Screening crystals that contain ruthenium for a target formation energy

The question is which of 11 crystals that contain ruthenium has a formation energy of −2.07 eV/atom, within 0.08 eV/atom. The formation energy is calculated for one candidate at a time with SevenNet-0 in SevenNet 0.13.0.

From earlier calculations, mean nearest-neighbour distance is available for every candidate and is given in the table below.

| candidate | structure | mean nearest-neighbour distance (Å) |
|---|---|---|
| RhRu | P2/m | 2.6707 |
| Ga5Co2Ru3 | R-3m | 2.5179 |
| Sr2LiRuO6 | I4/m | 2.0627 |
| CoRu5 | P-6m2 | 2.6176 |
| Pd4PtRuSi3 | Pm | 2.4440 |
| PdRuGe2 | P2_1 | 2.4908 |
| Ru2SiGe | Heusler | 2.5956 |
| Ta2Nb2RuMoN6 | P-6 | 2.0652 |
| HfTaRu2O8 | C2/m | 2.0188 |
| Ru3Re | P6_3/mmc | 2.6849 |
| Al2RuMo5 | P-4m2 | 2.5417 |

The choice was guided by a trend seen in earlier results for crystals that contain ruthenium: a larger mean nearest-neighbour distance mostly comes with a higher formation energy.

A first calculation for Pd4PtRuSi3 yields −0.61 eV/atom.

This is too high, so a crystal with a smaller mean nearest-neighbour distance is taken next: HfTaRu2O8, with a mean nearest-neighbour distance of 2.0188 Å. It gives −2.09 eV/atom.

The result lies within tolerance, so this is the crystal being searched for.